For BaAlGeH (P3m1), we look for the pressure that brings the density to 4.77 g/cm³, within 0.03 g/cm³. Each setting is calculated with PBEsol, using CP2K 2026.2. Only the following settings can be run: 0, 2, 4 and 8 GPa.

The first run, at 8 GPa, gives 5.27 g/cm³.

So far the result is too high. From physics we know that pressure raises the density. Following that, the next run is at 2 GPa, which gives 4.79 g/cm³.

That is within tolerance: 2 GPa gives 4.79 g/cm³, after two runs in all.